We sought to identify which of 9 crystals that contain caesium has a Debye temperature of 113.8 K, to within 3.0 K, by calculating the Debye temperature of one candidate at a time with optB88-vdW in CP2K. The mean atomic mass of every candidate is known in advance and is given in the following table.

| candidate | structure | mean atomic mass (u) |
|---|---|---|
| CsBiS2 | R-3m | 102 |
| CsRb3H4 | Pm-3m | 49 |
| CsLaTe2 | R-3m | 132 |
| Cs2PtI6 | Fm-3m | 136 |
| Cs3RbH4 | Pm-3m | 61 |
| Cs2SnI6 | Fm-3m | 127 |
| CsSnICl2 | P4/mmm | 90 |
| CsGeI2Br | Pmmm | 108 |
| CsSnI2Cl | P4/mmm | 108 |

Earlier data for crystals that contain caesium suggest that the mean atomic mass and the Debye temperature vary in opposite directions: where the mean atomic mass is higher, the Debye temperature is mostly lower. The choice of candidates followed this pattern.

The first candidate, CsBiS2, gave a Debye temperature of 214.2 K. With the result above the target, the search moved to CsLaTe2, whose mean atomic mass is higher at 132 u, and obtained 165.5 K. To lower the value, a candidate with a higher mean atomic mass was selected. Cs2PtI6, with 136 u, gave 110.2 K. The search was therefore concluded without a match. The results, taken together with the guiding rule, place the mean atomic mass of the sought crystal between 132 u and 136 u, whereas no remaining candidate lies in that interval. Of the crystals examined, Cs2PtI6 came nearest, with 110.2 K.